# Biaxial strain in the (0001) plane required for a target density in AlGaInP3 (P3m1)

The question is which biaxial strain in the (0001) plane brings the density of AlGaInP3 (P3m1) to 3.757 g/cm³, within 0.010 g/cm³. Calculations with PBE in VASP answer it. Runs are available only at -3, -2, -1 and 0 %.

First run, at 0 %: 3.722 g/cm³.

Current result: too low. Because stretching a crystal usually lowers its density, the search moves to -2 %. Result: 3.837 g/cm³.

The last two runs, joined by a straight line, put the target near -0.6 %. The run at -1 %, the closest setting available, gives 3.779 g/cm³.

Settings -1 % and 0 % are neighbours, and the target 3.757 g/cm³ falls between their results. Both lie outside the tolerance, so no setting is accepted. -1 % comes closest, with 3.779 g/cm³. By linear interpolation the target corresponds to roughly -0.6 %.